We want to find the pressure at which SiC (zinc blende) has a mean nearest-neighbour distance of 1.859 Å, give or take 0.002 Å. The runs use PBEsol in ABINIT. We can run the calculation at 0, 5, 10 and 15 GPa, and at no other setting.

The first run, at 5 GPa, gives 1.872 Å.

The result so far is too high, and pressure usually brings the atoms closer together. On that basis the search continues with 10 GPa, which returns 1.859 Å.

This meets the target of 1.859 Å within the tolerance, so no further runs are needed.